## Exercise: screening crystals of two elements by maximum zone-centre phonon frequency without LO shift

We look for a crystal with a maximum zone-centre phonon frequency without LO shift of 470.3 cm⁻¹, give or take 10.0 cm⁻¹, among 11 crystals of two elements. The calculations use r2SCAN in the unnamed plane-wave code and are done for one candidate at a time. For each candidate, the mean atomic mass is known in advance. It is listed here.

| candidate | structure | mean atomic mass (u) |
|---|---|---|
| FePt2 | I4/mmm | 149 |
| BeCu2 | cubic Laves | 45 |
| TiSi2 | Cmcm | 35 |
| SiPb | rock salt | 118 |
| LiIn3 | Cu3Au type | 88 |
| NiW | P4/mmm | 121 |
| WO2 | P4_2/mnm | 72 |
| Sc3Tl | Cu3Au type | 85 |
| ZnS | P6_3mc | 49 |
| NaIn2 | cubic Laves | 84 |
| Zr3Sn | Fm-3m | 98 |

Since earlier results for crystals of two elements show the maximum zone-centre phonon frequency without LO shift mostly falling as the mean atomic mass rises, we choose candidates with this in mind.

Our first choice is LiIn3, which gives 216.9 cm⁻¹. We are below the target, so we move to TiSi2, with a lower mean atomic mass of 35 u. Its result is 474.8 cm⁻¹. This crystal meets the requirement, and we stop here after two runs.